The mean nearest-neighbour distance of InCuO2 (P6_3/mmc) as a function of pressure

Calculations with PBEsol in VASP were used to determine the pressure for which InCuO2 (P6_3/mmc) reaches a mean nearest-neighbour distance of 1.901 Å, within 0.001 Å. The available runs are restricted to 0, 2, 4 and 8 GPa, and intermediate settings were not computed.

The first run, at 0 GPa, gives 1.915 Å.

Given that pressure usually brings the atoms closer together, a value that is too high points toward 4 GPa, and the run there gave 1.901 Å. This is within the tolerance, which ends the search after two runs.